The aim is to find, among 11 crystals that contain bismuth, one with a shear modulus of 69.7 GPa within 2.0 GPa. Candidates are calculated one after the other with PBE in Quantum ESPRESSO 7.5.

The following table gives each candidate with its mean nearest-neighbour distance, taken from earlier calculations.

| candidate | structure | mean nearest-neighbour distance (Å) |
|---|---|---|
| V2MnCoBi2 | R3m | 2.50 |
| Zr4Co4Bi3Sb | P-43m | 2.67 |
| Zr4Co4BiSb3 | P-43m | 2.64 |
| LaBi | NiAs type | 3.37 |
| ScBi | rock salt | 3.01 |
| ScAl2BiO6 | R3 | 1.97 |
| YBi | rock salt | 3.16 |
| LaBiS3 | P3m1 | 2.84 |
| LaBi | rock salt | 3.33 |
| Na3Bi | Fm-3m | 3.33 |
| Li2NbBiO6 | R-3 | 1.98 |

Since earlier results for crystals that contain bismuth mostly pair a larger mean nearest-neighbour distance with a lower shear modulus, the candidates are chosen accordingly.

The first candidate is LaBiS3, with a shear modulus of 14.4 GPa. Being below the target, this calls for a smaller mean nearest-neighbour distance. ScAl2BiO6, at 1.97 Å, gives 88.2 GPa. This lies above the target. With its larger mean nearest-neighbour distance of 2.50 Å, V2MnCoBi2 is calculated next and gives 30.4 GPa. A linear estimate from the last two results places the target near a mean nearest-neighbour distance of 2.14 Å. The closest remaining candidate is Li2NbBiO6, at 1.98 Å, with 74.4 GPa. After four runs, the search was closed without finding the sought crystal. The results indicate that a match requires mean nearest-neighbour distance from 1.98 Å to 2.50 Å. None of the candidates not yet computed lies within these bounds. The best result was 74.4 GPa, obtained for Li2NbBiO6.